Here is how I searched 12 crystals that contain tungsten for a density of 14.89 g/cm³, to within 0.30 g/cm³. Each candidate was calculated separately with vdW-DF3-opt1 in Quantum ESPRESSO. For guidance I used the known mean atomic mass of each candidate, given in this table.

```
candidate  structure  mean atomic mass (u)
W4Si7Ge         Imm2                 83.72
WO3           P4/nmm                 57.96
TaW2Ge6         C222                109.38
WO3           P4/ncc                 57.96
CoW             Pmma                121.39
RuW             Pmma                142.45
NiW             Pmma                121.27
W4Si3Ge5        Imm2                 98.56
CuW             Pmma                123.69
WSi2            Fddd                 80.00
W4SiGe7         Imm2                105.99
VW2           I4/mmm                139.54
```

The choice was guided by earlier results on crystals that contain tungsten: those with a higher mean atomic mass mostly also have a higher density.

1. The first crystal I calculated was W4Si7Ge, which gave 10.09 g/cm³.
2. That was too low. I tried CuW next, with a mean atomic mass of 123.69 u, which is higher, and found 15.05 g/cm³.

That makes this the crystal I was after, matching 14.89 g/cm³ closely enough.